# Tuning the uniaxial stress of Co2Ni3Si10 (Immm) by strain along [100] under uniaxial stress

Using SevenNet 0.13.0 with SevenNet-l3i5, runs at several values of the strain along [100] under uniaxial stress are made until the uniaxial stress of Co2Ni3Si10 (Immm) is within 0.30 GPa of 3.21 GPa. Runs are available only at the following settings: -3, -1.5, +1.5 and +3 %.

The first calculation is done at +1.5 % and comes out at 1.48 GPa.

So far the result is too low. It is known that more stretching needs more tensile stress, which points the search toward +3 %. That run gives 3.04 GPa. That is within the tolerance of the target, so the search ends after two runs in total.